Our aim is a volume per atom of 11.64 Å³ for ZnO (zinc blende), within 0.03 Å³, by choosing the biaxial strain in the (111) plane. We find the right setting through PBEsol calculations done with ABINIT 10.8.3. Calculations can be run only at the settings -3, -2, -1 and 0 %.

We begin at 0 %, which gives 11.72 Å³. We know that stretching a crystal usually gives it more volume. With the current value too high, this points to -2 % as the next setting, and the run there gives 11.46 Å³. A linear estimate from the last two runs points to about -0.6 %. The nearest setting we can use is -1 %, and it gives 11.59 Å³. No available setting meets the target of 11.64 Å³. It lies between the results for the neighbouring settings -1 % and 0 %, yet both miss it by more than the tolerance. The best we can offer is -1 %, which gives 11.59 Å³, and a linear interpolation puts the target at roughly -0.6 %.